### A worked search: the mean nearest-neighbour distance of crystals that contain sulfur

In this example we had 12 crystals that contain sulfur and wanted to find one with a mean nearest-neighbour distance of 2.5725 Å, within 0.0200 Å. We calculated the mean nearest-neighbour distance with r2SCAN+D3(BJ) in VASP, one candidate at a time. The mean atomic mass of each candidate was known beforehand and is listed below.

| candidate | structure | mean atomic mass (u) |
|---|---|---|
| TaS2 | P6_3/mmc | 82 |
| LaAlS3 | cubic perovskite | 52 |
| SiTeS | Ima2 | 63 |
| Sc2Te2S | R-3m | 75 |
| H2C3S2 | P2_1/c | 15 |
| Zr4TeSe4S3 | Cm | 75 |
| Bi4S4ICl3 | Pm | 100 |
| Cd5HgSe3S3 | P3m1 | 91 |
| W2Mo2Te3Se4S | Pm | 108 |
| Mg2In2Te2S3 | P-3m1 | 70 |
| LaS | rock salt | 85 |
| Sn4SeSO6 | R3m | 57 |

Among crystals that contain sulfur, a higher mean atomic mass had mostly gone together with a larger mean nearest-neighbour distance in earlier results. This pattern helped us decide which candidate to try. We started with Sn4SeSO6. Its mean nearest-neighbour distance was 2.1851 Å. We were below the target. Following the rule of thumb, we tried TaS2, whose mean atomic mass of 82 u is higher. The result was 2.4667 Å. We drew a straight line through the last two results. It reached the target at a mean atomic mass of about 91 u, so we took Cd5HgSe3S3, the closest remaining candidate at 91 u. It gave 2.5662 Å. The value lay within the tolerance, so this crystal was the one, and the search was complete after three runs.